### Selecting a crystal from crystals that contain scandium by its mean nearest-neighbour distance

A mean nearest-neighbour distance of 2.3732 Å, within 0.0300 Å, is the target. The 10 candidates are crystals that contain scandium, and each is calculated individually with r2SCAN in VASP.

The following table lists the mean atomic mass, which is known for every candidate.

<table>
<tr><th>candidate</th><th>mean atomic mass (u)</th></tr>
<tr><td>ScInAu2S4 (P222_1)</td><td>85.24</td></tr>
<tr><td>ScAl2N3 (Immm)</td><td>23.49</td></tr>
<tr><td>ScGaCu2O4 (Imm2)</td><td>38.22</td></tr>
<tr><td>Y6ScInN8 (C2/m)</td><td>50.33</td></tr>
<tr><td>Sc2Ir (I4/mcm)</td><td>94.04</td></tr>
<tr><td>Ca2Sc2As2C (P-6m2)</td><td>47.42</td></tr>
<tr><td>ScAlGa2O6 (P-6m2)</td><td>30.74</td></tr>
<tr><td>YSc2AlN4 (Pmm2)</td><td>32.73</td></tr>
<tr><td>Y2ScGaN4 (Cm)</td><td>43.56</td></tr>
<tr><td>KScTeS (Pmm2)</td><td>60.93</td></tr>
</table>

Among crystals that contain scandium, a higher mean atomic mass mostly goes with a larger mean nearest-neighbour distance, as earlier results show. The search uses this to choose the next candidate. Beginning with Sc2Ir, the calculated mean nearest-neighbour distance is 2.7794 Å. Since the result is too high, KScTeS is chosen next for its lower mean atomic mass of 60.93 u. It yields 2.7128 Å. The result is above the target. The next candidate, ScGaCu2O4, has a lower mean atomic mass of 38.22 u and gives 1.8910 Å. A straight line through the last two points indicates a mean atomic mass of about 51.55 u, and Y6ScInN8, whose mean atomic mass of 50.33 u is the nearest among the rest, returns 2.3876 Å. The target was 2.3732 Å, and this result lies within the tolerance. This crystal is therefore the one that was sought.